Here we search for the share of C replaced by Ge that brings the formation energy of B4C (Cm) to 0.22 eV/atom within 0.02 eV/atom, using PBEsol in VASP 6.6.1. We can only run the calculation at the following settings: 0, 33.3, 66.7 and 100 %.

Our first calculation is at 33.3 %. It gives −0.03 eV/atom. Too low. With only one point we do not yet know which way to move, so we run at 100 % and get 0.23 eV/atom. This matches the target of 0.22 eV/atom within the tolerance, so the search stops after two runs. Interpolated between the runs, exactly 0.22 eV/atom corresponds to about 97.4 %.